# Adjustment of the volume per atom of GaInS2 (R3m) through the biaxial strain in the (0001) plane

Calculations with PBE+D3(BJ), performed in GPAW 26.7.0, are used to find the biaxial strain in the (0001) plane that brings the volume per atom of GaInS2 (R3m) to 23.3 Å³ within 0.1 Å³. Runs are possible at -2, -1, 0, +1 and +2 % only, and no other settings were considered.

The initial run is performed at 0 % and gives 23.7 Å³.

The last value was found to be too high. This points to the side of -1 %, because stretching a crystal usually gives it more volume, and a value of 23.3 Å³ was obtained with that setting. The result therefore agrees with the target of 23.3 Å³ within the tolerance, so no further runs were made. In total, two runs were required.